Target: a uniaxial stress of −2.285 GPa for Sn2SeS3 (Pmc2_1), within 0.200 GPa, reached by adjusting the strain along [010] under uniaxial stress. Method: PBE+D3(BJ), in VASP. The possible settings for a run are limited to -2, -1, +1 and +2 %, so the answer has to be found among these values.

The first run, at +2 %, gives 2.058 GPa. The present result is too high, and more stretching needs more tensile stress. This points to −1 % as the next setting. There the value comes out at −1.097 GPa. A straight line through the last two runs reaches the target at about −2.1 %. The nearest available setting is −2 %, which gives −2.223 GPa. The deviation from the target is now within the tolerance. The search therefore ends after three runs.